For TiPbSeC (R3m), I searched for the biaxial strain in the (0001) plane that gives a volume per atom of 24.362 Å³ within 0.050 Å³, using calculations with rev-vdW-DF2 in VASP 6.6.1. I could only run the calculations at -1.5, -0.75, 0, +0.75 and +1.5 %.

I began with a run at 0 %, which gave 24.601 Å³. Because stretching a crystal usually gives it more volume, and my value was too high, I tried -1.5 % next and obtained 24.089 Å³.

From a linear estimate based on the last two runs, the target should be at about -0.70 %. I ran the closest available setting, -0.75 %, and got 24.354 Å³. That is close enough to the target of 24.362 Å³, and the search ended after three runs.

Here are all the runs described above, in the order in which I carried them out.

```
strain (%)	volume per atom (Å³)
0	24.601
-1.5	24.089
-0.75	24.354
```